To find a crystal among 12 platinum-doped crystals that contain oxygen with a change in volume per atom of 1.37 % (within 0.10 %), candidates were calculated one after another at the r2SCAN level using VASP. The distance to the site's neighbours of each candidate is known from earlier calculations and is listed in the following table.

| candidate | crystal structure | defect | mean distance to neighbours (Å) |
|---|---|---|---|
| ZnO | zinc blende | Pt-doped, cell of 32 atoms | 2.1733 |
| Na2SO4 | Fddd | Pt-doped, cell of 28 atoms | 2.5373 |
| PbTiO3 | P4mm | Pt-doped, cell of 30 atoms | 2.4504 |
| RhBO3 | R-3c | Pt-doped, cell of 40 atoms | 2.0796 |
| WO3 | P4/nmm | Pt-doped, cell of 32 atoms | 1.9135 |
| Al2O3 | R-3c | Pt-doped, cell of 40 atoms | 2.0865 |
| ZrO2 | P2_1/c | Pt-doped, cell of 24 atoms | 2.1727 |
| Ba6Ni5O15 | R32 | Pt-doped, cell of 26 atoms | 2.0268 |
| AlCuO2 | P6_3/mmc | Pt-doped, cell of 32 atoms | 1.9978 |
| LiNbO3 | R3c | Pt-doped, cell of 40 atoms | 1.9892 |
| TiO2 | I4_1/amd | Pt-doped, cell of 30 atoms | 1.9976 |
| IrO2 | rutile | Pt-doped, cell of 24 atoms | 2.0052 |

Since earlier results for platinum-doped crystals that contain oxygen show that a larger distance to the site's neighbours mostly goes with a larger change in volume per atom, the candidates are chosen with this in mind.

For the first candidate, Pt-doped ZnO, the calculation gives 1.75 %.

With the result above the target, we turned to Pt-doped RhBO3, whose distance to the site's neighbours of 2.0796 Å is smaller, and found 1.27 %.

Since this lies within the tolerance, this crystal is the one that was looked for, and two runs were needed in all.